# Finding a given mean nearest-neighbour distance among crystals of space group I-42d

Which of 10 crystals of space group I-42d has a mean nearest-neighbour distance of 2.359 Å, within 0.030 Å? I calculated the mean nearest-neighbour distance for one candidate at a time, using SG4 in VASP. The mean atomic mass of each candidate is already known and is listed below.

| candidate | mean atomic mass (u) |
|---|---|
| CdPbAs2 | 117.36 |
| SiO2 | 20.03 |
| MgGeBi2 | 128.72 |
| CdPbP2 | 95.39 |
| CuSiP2 | 38.39 |
| Zn2GeO4 | 38.20 |
| MgGeN2 | 31.24 |
| MgGeSb2 | 85.11 |
| MgGeP2 | 39.72 |
| MgGeAs2 | 61.69 |

Earlier results for crystals of space group I-42d show that those with a higher mean atomic mass mostly have a larger mean nearest-neighbour distance. I used this to choose the candidates.

The search begins with SiO2, whose mean nearest-neighbour distance is 1.617 Å.

The result is below the target, so I took CdPbP2, with a higher mean atomic mass of 95.39 u. It gives 2.564 Å.

The linear estimate from the last two results is a mean atomic mass of about 79.08 u. The closest remaining candidate is MgGeSb2, at 85.11 u, giving 2.682 Å.

Contrary to expectation from mean atomic mass, the result for MgGeSb2 lies further from the target. The search continues with another candidate. Since the value is too high, the next choice is MgGeP2, whose mean atomic mass is lower at 39.72 u. The result is 2.373 Å.

So this crystal is the one that was wanted, and no further candidates need to be checked.